This section finds the biaxial strain in the (001) plane at which Cu2GeSe3 (Imm2) has a density of 5.621 g/cm³, within 0.004 g/cm³. The runs use r2SCAN in the unnamed plane-wave code. Values can be obtained at -1, -0.5, 0, +0.5 and +1 %, but not in between.

The search starts at 0 %. This gives 5.602 g/cm³. The next run uses −0.5 % and gives 5.623 g/cm³. This choice follows from the last result, which was too low, and from the fact that stretching a crystal usually lowers its density. With this, the target is reached. Two runs were needed in total.